**Locating a desired effective hole mass among crystals that contain zinc**

Among 10 crystals that contain zinc, one with an effective hole mass of 0.13 mₑ, within 0.02 mₑ, was sought by calculating candidates in sequence with VASP 6.6.1 and r2SCAN.

Earlier calculations provide the following values of the band gap for the candidates.

\begin{tabular}{lrr}
\hline
candidate & structure & band gap (eV) \\
\hline
TiZnGaIr & F-43m & 0.414 \\
ZnInPTe & R3m & 0.900 \\
MgZn3Cl8 & Immm & 3.706 \\
Mg3Zn2CdS6 & Pm & 2.735 \\
Zn4HgTe5 & I-4 & 1.263 \\
ZnCd3Te4 & Cm & 1.218 \\
MgZn4CdTe6 & Cm & 1.619 \\
ZnSnAsP & P-4 & 0.760 \\
ZnCd5Te3Se3 & Cm & 0.835 \\
ZnCd4Se5 & I-4m2 & 1.105 \\
\hline
\end{tabular}

Among crystals that contain zinc, a larger band gap has mostly gone with a larger effective hole mass in earlier results. This guided the choice of candidates.

A first calculation for Zn4HgTe5 gave 0.19 mₑ. The value was too high. ZnCd3Te4 has a smaller band gap (1.218 eV) and gave 0.26 mₑ. The result for ZnCd3Te4 moved away from the target, against the rule of thumb, so the band gap is not all that counts. To bring the value down, I chose ZnInPTe, whose band gap is smaller at 0.900 eV. Its result was 0.19 mₑ. I estimated the required band gap at about 0.627 eV with a straight line through the last two points. ZnSnAsP, at 0.760 eV, was the closest match left and gave 0.13 mₑ. Its value matches the target of 0.13 mₑ within the tolerance, so this is the crystal I was looking for.